Searching among crystals that contain gallium for a given maximum zone-centre phonon frequency without LO shift

Which of 12 crystals that contain gallium has a maximum zone-centre phonon frequency without LO shift of 645.47 cm⁻¹, within 20.00 cm⁻¹? The maximum zone-centre phonon frequency without LO shift is calculated with PBEsol in VASP, one candidate at a time.

For all candidates the mean atomic mass is known beforehand:

| candidate | structure | mean atomic mass (u) |
|---|---|---|
| ZnGa2O4 | spinel | 38.4 |
| Ga2S3 | R-3c | 47.1 |
| MnCr3AlGa | P4mm | 51.3 |
| AlGa3S6 | R3 | 42.9 |
| AlGaInN3 | Imm2 | 42.3 |
| Al2GaSb2As | I-4m2 | 73.7 |
| Ga4Sb2AsP | Pm | 78.5 |
| YGaO3 | Pnma | 41.3 |
| GaInBiP | Pmm2 | 106.1 |
| ZnAlGa | P4mm | 54.0 |
| GaBAs2 | R-3m | 57.6 |
| GaCuPt | half-Heusler | 109.4 |

In earlier results for crystals that contain gallium, mean atomic mass and maximum zone-centre phonon frequency without LO shift mostly move in opposite directions, a higher mean atomic mass coming with lower values of maximum zone-centre phonon frequency without LO shift. The next candidate is chosen accordingly. For GaBAs2, the first candidate, the maximum zone-centre phonon frequency without LO shift is 272.86 cm⁻¹. The value is too low, so YGaO3 is tried next for its lower mean atomic mass of 41.3 u. It gives 649.79 cm⁻¹. This crystal is the one looked for, found after two runs.